At which thickness of a film with (110) faces does the surface energy of LiMg (CsCl type) reach 0.738 J/m², within 0.001 J/m²? Calculations with PBEsol in GPAW answer this. Runs are possible only at 4.8, 9.7, 14.5 and 19.4 Å.

Starting at 9.7 Å, the result is 0.705 J/m².

The value is too low. With only one run the direction is unknown, so the next run probes 4.8 Å and gives 0.651 J/m².

The last step moved away from the target, so 14.5 Å, in the opposite direction, is tried next. It gives 0.735 J/m².

Not far enough yet. The run at 19.4 Å, further in the same direction, gives 0.737 J/m².

This meets the target 0.738 J/m² within the tolerance. The search ends here, after four runs.

For reference, the runs described above are listed below in the order they were carried out.

```
thickness (Å)  surface energy (J/m²)
9.7                            0.705
4.8                            0.651
14.5                           0.735
19.4                           0.737
```